At which share of Al replaced by Sc does the lattice parameter a of AlN (zinc blende) come to 4.3860 Å, within 0.0200 Å? The following runs with PBEsol in VASP settle this. Calculations are available only at the following settings: 0, 25, 50, 75 and 100 %.

Our first setting is 25 %. The result is 4.4995 Å. The value is too high. With only one run we cannot tell the direction, so we try 0 % next and get 4.3776 Å. That is close enough to 4.3860 Å to fall within the tolerance, and the search stops after two runs. Interpolating between the runs, the value would be exactly 4.3860 Å at about 1.7 %.